Let's find, for LuGa2InO6 (P-3m1), the biaxial strain in the (0001) plane at which the density is 7.637 g/cm³, allowing 0.010 g/cm³ either way. The calculations are done with PBEsol in VASP 6.6.1. Our options for the calculation are -3, -2, -1 and 0 %. Any answer has to be one of these.

Our first run is at 0 %, and it returns 7.491 g/cm³. So far the result is too low. We know that stretching a crystal usually lowers its density. That points us to -1 %, which comes out at 7.562 g/cm³.

Drawing a straight line through these two points, the target falls at roughly -2.1 %. We go to -2 %, the closest setting we can use, and get 7.638 g/cm³. So -2 % is our answer, with 7.638 g/cm³, found in three runs.